Target: a longitudinal speed of sound of 4.14 km/s, within 0.10 km/s. Candidates: 9 crystals that contain sulfur. Method: PET-OMAD-S in UPET, one crystal per run.

The volumes per atom of the candidates, known from earlier calculations, are as follows:

```
candidate     structure  volume per atom (Å³)
K4Li4TeS3          I4mm                 23.13
ZnHgSnSe2S2          C2                 25.23
MgZn3Te2S2         P3m1                 24.37
Zn2CdHgSe2S2       P3m1                 23.64
Li8SeS3           Pm-3m                 15.65
Pb3Te2S           P-3m1                 30.70
K7NaS4            P-43m                 31.69
ZnAl4As4S           R3m                 22.22
ZnCd3SeS3           R3m                 24.04
```

We rely on a trend seen earlier for crystals that contain sulfur: where the volume per atom is larger, the longitudinal speed of sound is mostly lower. This helps decide which candidate comes next. Starting with Pb3Te2S, we obtain 2.94 km/s. Since the value is too low, the next choice is ZnHgSnSe2S2, whose volume per atom of 25.23 Å³ is smaller. It yields 3.07 km/s. Too low. We move to a crystal with a smaller volume per atom, namely ZnAl4As4S (22.22 Å³), which gives 5.51 km/s. The last two results, joined by a straight line, indicate a volume per atom of about 23.91 Å³. The next candidate is therefore ZnCd3SeS3, whose volume per atom of 24.04 Å³ is closest, and the calculation gives 4.18 km/s. This is close enough to the target, and the search among the candidates ends here after four runs.